Our question is simple to state: what strain along [0001] under uniaxial stress brings the volume per atom of AlGaO3 (R3c) to 9.21 Å³, to within 0.01 Å³? Calculations with SevenNet-l3i5 in SevenNet will tell us. Runs are available at -3, -2, -1 and 0 % and at no other settings.

The first run, at 0 %, gives 9.38 Å³. The value so far is too high. We know that stretching a crystal usually gives it more volume, so the next setting to try is -2 %. It gives 9.27 Å³.

Drawing a straight line through the last two results, we expect the target near -3.1 %. We run at -3 %, the closest setting we can use, and get 9.21 Å³. This lies within the tolerance, so we are done.

For reference, here are all the runs from this section, in the order they were carried out.

```
strain (%)	volume per atom (Å³)
0	9.38
-2	9.27
-3	9.21
```